**Dependence of the density of Mg2ZnCdSeS3 (Cm) on biaxial strain in the (001) plane**

Sought: the biaxial strain in the (001) plane that gives Mg2ZnCdSeS3 (Cm) a density of 3.65 g/cm³ ± 0.01 g/cm³. Method: LDA. Program: CP2K. Calculations are available only at -2.4, -1.2, 0, +1.2 and +2.4 %.

The search begins at 0 % with a result of 3.67 g/cm³. It is known that stretching a crystal usually lowers its density. As the value so far is too high, the search continued with +2.4 %. The result was 3.63 g/cm³. A straight line through the last two results puts the target near +1.2 %. At +1.2 %, the nearest setting available, the value is 3.65 g/cm³. The deviation from the target 3.65 g/cm³ is within the tolerance, so the search stops here.